Films that contain phosphorus screened by ionisation energy

We seek, among 11 films that contain phosphorus, one whose ionisation energy is 5.1 eV within 0.1 eV, calculating the ionisation energy of one candidate at a time with PBEsol in GPAW. Values of mean nearest-neighbour distance from earlier calculations are as follows.

| candidate | crystal structure | film | mean nearest-neighbour distance (Å) |
|---|---|---|---|
| Ba5P4(100) | Pnma | 8.3 Å | 2.9174 |
| BaP2C(10-10) | R-3m | 7.5 Å | 1.9884 |
| Li4PCl(11-20) | R-3m | 6.3 Å | 2.3963 |
| Al2B3P5(010) | Cm | 5.1 Å | 2.0122 |
| MgZnPI(11-20) | P3m1 | 8.5 Å | 2.4047 |
| BaPCl(010) | Cc | 4.7 Å | 2.5303 |
| Na3PS4(001) | I-43m | 10.4 Å | 2.3455 |
| MgGeP2(110) | I-42d | 6.1 Å | 2.3402 |
| NaZnP(100) | P4/nmm | 8.0 Å | 2.5601 |
| BaZn2AsP(101) | – | 8 Å, P at the surface | 2.5730 |
| Al2BAsP2(100) | I-4m2 | 3.6 Å | 2.1130 |

Trend for films that contain phosphorus from earlier results: larger mean nearest-neighbour distance, mostly lower ionisation energy. The candidates are chosen accordingly.

Run 1, Ba5P4(100): 2.1 eV. Below the target, so the choice moves to a smaller mean nearest-neighbour distance. Al2BAsP2(100) (2.1130 Å) gives 5.0 eV. The target is 5.1 eV, and this crystal meets it. Total: two runs.